### Identifying a crystal with a specified longitudinal speed of sound among crystals that contain oxygen

This section searches 13 crystals that contain oxygen for a longitudinal speed of sound of 8.014 km/s, with a tolerance of 0.100 km/s. The longitudinal speed of sound of each candidate is computed in turn with GPAW at the PBE level.

Each candidate is listed below with its known mean atomic mass.

\begin{tabular}{lrr}
\hline
candidate & structure & mean atomic mass (u) \\
\hline
SnO2 & Pa-3 & 50.24 \\
SrTiO3 & cubic perovskite & 36.70 \\
TiSiO4 & F-43m & 23.32 \\
LuYP2O8 & I-4m2 & 37.82 \\
HfSiO4 & Cmmm & 45.10 \\
Mg2PbO4 & spinel & 45.69 \\
ZnCdSn2O6 & R3 & 51.12 \\
Ba2Ta2O7 & Fd-3m & 68.05 \\
MgTiO3 & R3c & 24.03 \\
MgZn2CdO4 & P3m1 & 41.43 \\
ZrGeO4 & I-4m2 & 37.98 \\
Zn2SO & P-4m2 & 44.70 \\
TiO2 & Fd-3m & 26.62 \\
\hline
\end{tabular}

Earlier results for crystals that contain oxygen show that those with a higher mean atomic mass mostly have a lower longitudinal speed of sound. This was used to guide the choice.

The first candidate is SnO2, with a longitudinal speed of sound of 6.620 km/s. The result is too low, so a crystal with a lower mean atomic mass is chosen next: SrTiO3, with 36.70 u. It gives 7.970 km/s. The target is met by SrTiO3, with a value of 7.970 km/s.